# Locating the share of Te replaced by Se at which IrTe2 (C2/m) reaches a set volume per atom

Using VASP 6.6.1 with PBE, we vary the share of Te replaced by Se for IrTe2 (C2/m) until its volume per atom comes to 23.77 Å³, within 0.20 Å³. Only the settings 0, 16.7, 50, 83.3 and 100 % can be computed, and the search is restricted to them.

The search begins at 100 %, which gives 19.95 Å³.

Run one was made at the edge of the available settings. Its value was too low, which leaves settings on one side only. Setting 50 % comes next and gives 22.26 Å³.

From the last two runs, a linear estimate gives 17 %. At 16.7 %, the closest available setting, the result is 23.83 Å³.

That meets the target of 23.77 Å³ within the tolerance. The search ends after three runs.